**Finding a crystal with a given volume per atom among crystals that contain gallium**

Among 12 crystals that contain gallium, we look for one with a volume per atom of 17.84 Å³ ± 0.80 Å³. Candidates are calculated one by one with PET-OMat-S in UPET 0.3.1.

The mean atomic mass of each candidate is already known:

```
candidate       structure  mean atomic mass (u)
LaGa5Co            P4/mmm                    78
Ga4In3Sb7             R3m                   105
GaBSb2                R3m                    81
AlGa2InSb4             Cm                    96
Ga3SbP2              Imm2                    65
Al3Ga3Bi2SbAs3         Cm                    88
Mn2Ga5             P4/mbm                    65
GaInCu2O4           P-3m1                    47
LaGa2Ni              Cmmm                    84
AlGaSbP3             P3m1                    52
YScAlGaN4              Pm                    36
Cr2AlGaO6              R3                    30
```

In earlier results on crystals that contain gallium, the volume per atom was mostly larger for those with a higher mean atomic mass. This trend guides the choice.

The first candidate is Ga4In3Sb7, with a volume per atom of 32.84 Å³.

The result lies above the target. A crystal with a lower mean atomic mass comes next, AlGaSbP3 (52 u), and gives 24.00 Å³.

The value is too high. Moving to a lower mean atomic mass, we take Cr2AlGaO6, whose mean atomic mass is 30 u, and obtain 9.85 Å³.

The last two results, joined by a straight line, point to a mean atomic mass of roughly 42 u. Among those left, GaInCu2O4 is closest at 47 u, and its result is 12.82 Å³.

The search is complete without a hit. Its guiding rule, applied to the results, places the mean atomic mass of the wanted crystal between 47 u and 52 u. All untried candidates fall outside this window. The closest value, 12.82 Å³, was found for GaInCu2O4.